### Search over strain along [010] under uniaxial stress for a wanted phonon-limited resistivity at 300 K of TiSi2 (Fddd)

What strain along [010] under uniaxial stress brings the phonon-limited resistivity at 300 K of TiSi2 (Fddd) to 11.2 μΩ cm, within 0.1 μΩ cm? This was settled by calculations with PBEsol, using the unnamed plane-wave code. Runs can only be carried out at the following settings: -1.5, -0.75, 0, +0.75 and +1.5 %.

A first run was made at 0 % and gave 10.9 μΩ cm. Too low a value was obtained, and one run does not show which way to go. A second run at -0.75 % gave 10.6 μΩ cm. From a straight line through the last two runs, the target is expected at about +0.75 %. The closest available setting is +0.75 %, and it gave 11.2 μΩ cm. The tolerance is met by this value, so the search was concluded.

For reference, the runs are collected in the table below, in order of execution.

| strain (%) | resistivity from phonons at 300 K (μΩ cm) |
|---|---|
| 0 | 10.9 |
| -0.75 | 10.6 |
| 0.75 | 11.2 |